**Setting the biaxial strain in the (001) plane to reach a target band gap in BaCdAs2O7 (P-1)**

At which biaxial strain in the (001) plane does the band gap of BaCdAs2O7 (P-1) come to 4.307 eV, within 0.007 eV? We answered this with HSE06@PBE calculations in GPAW. The structures used here had been relaxed with PBEsol. Only -1.5, 0, +1.5 and +3 % are available as settings for the runs.

A first calculation at 0 % yields 4.362 eV.

The value exceeds the target. A second run at +1.5 % gives 4.311 eV. This is within the tolerance, and the search ends.